The goal is a volume per atom of 33.92 Å³ for Bi2Te3 (R-3m), within 0.02 Å³, by adjusting the biaxial strain in the (0001) plane. The runs below were done with PBE+D3(BJ) in VASP. Runs can be set up at -0.5, 0, +0.5 and +1 %, but not at any setting other than these.

I started at 0 %, which gives 33.63 Å³. Here it helps to recall that stretching a crystal usually gives it more volume. The value is currently too low, so the next run uses +0.5 % and gives 33.77 Å³. Fitting a straight line to the last two runs gives roughly +1.04 %. Taking the nearest available setting, +1 %, the result is 33.92 Å³. That is within tolerance of the target, so the search stops here.